We calculate the lattice parameter c of Nb2Pd3Se8 (Pbam) with PBEsol in Quantum ESPRESSO at several values of the pressure until it equals 3.543 Å within 0.004 Å. Runs can be made at 0, 1.5, 3 and 6 GPa only.

First, at 3 GPa, the result is 3.499 Å. The current value is too low. As pressure usually shortens the lattice parameters, 1.5 GPa is the setting to try next. It gives 3.522 Å. A linear estimate puts the target at about 0.1 GPa, so 0 GPa is next and gives 3.546 Å. This is within the tolerance of the target, so the search ends.